To find the pressure at which Y2GaInO6 (R3) has a mean nearest-neighbour distance of 2.08 Å (within 0.01 Å), I ran PBEsol calculations in VASP. Runs are restricted to the following settings: 0, 4, 8, 12 and 16 GPa.

The first run is at 4 GPa and gives 2.06 Å. So far the value is too low. The next setting follows from the fact that pressure usually brings the atoms closer together, which points to 0 GPa. Its result is 2.08 Å. The value is acceptably close to 2.08 Å, so no further runs are needed.